### Search over shear strain between [110] and [001] for a chosen mean nearest-neighbour distance of GaAs (zinc blende)

The target is a mean nearest-neighbour distance of 2.444 Å for GaAs (zinc blende), with a tolerance of 0.001 Å. The setting varied is the shear strain between [110] and [001]. Each run uses PET-MAD-S 1.6 in UPET 0.3.1. Calculations are available only at 0, +0.75, +1.5 and +2.25 %.

The starting point is 0 %. There the value is 2.456 Å.

A value that is too high came from the first run. That run used a setting at the end of the range. The remaining candidates all lie on one side. +1.5 % comes next. The result is 2.448 Å.

A linear estimate gives about +2.25 %. The run is made at +2.25 %, as close as the settings allow. The result is 2.444 Å.

This value is close enough to the target. The search is complete.